### Looking through indium-doped crystals that contain germanium for the right substitution energy

The task is to pick out, from 9 indium-doped crystals that contain germanium, one with a substitution energy of 0.544 eV within 0.040 eV. The candidates are calculated singly with PET-OMAD-S in UPET.

We already have the distance to the site's neighbours for all candidates from earlier work, as follows.

```
candidate   crystal structure                      defect  mean distance to neighbours (Å)
SiGe               I2_12_12_1  In-doped, cell of 32 atoms                            2.532
Ge                   P6_3/mmc  In-doped, cell of 36 atoms                            2.567
Si3Ge3N8                 R-3m  In-doped, cell of 28 atoms                            2.117
Ge4SnC                   P3m1  In-doped, cell of 24 atoms                            2.578
Mg5Ge                     R32  In-doped, cell of 24 atoms                            3.123
Ge2Sn                    P3m1  In-doped, cell of 24 atoms                            2.619
GeSn2C                    R3m  In-doped, cell of 28 atoms                            2.354
Si5Ge7                   P3m1  In-doped, cell of 36 atoms                            2.545
NiPt3Si3Ge                 Pm  In-doped, cell of 32 atoms                            2.716
```

In earlier results for indium-doped crystals that contain germanium, those with a larger distance to the site's neighbours have tended to show a lower substitution energy, and we use that to choose the next candidate.

Our first calculation, for In-doped Si5Ge7, gives 0.803 eV. Too high. Going to a larger distance to the site's neighbours, we tried In-doped Ge4SnC (2.578 Å) and got 0.023 eV. The result is below the target, so the next pick has a smaller distance to the site's neighbours. That is In-doped Ge, with 2.567 Å, and it gives 0.550 eV. With that, we have found the crystal we wanted, and no further candidates need checking.